### Adjusting pressure in CuRh2O4 (spinel) until the mean nearest-neighbour distance matches the target

Question for this entry: at which pressure does the mean nearest-neighbour distance of CuRh2O4 (spinel) come to 1.984 Å (within 0.003 Å)? I answer it with MACE-MPA-0 runs in MACE. For this, I am restricted to runs at 0, 3, 6 and 9 GPa.

The first run, at 0 GPa, gives 2.038 Å. Result is too high. From physics, pressure usually brings the atoms closer together. Next I ran 3 GPa, and it gave 2.017 Å. The linear estimate from the last two runs is about 7.7 GPa. I used 9 GPa, the closest setting, and got 1.983 Å. This is within tolerance, so the search ends after three runs.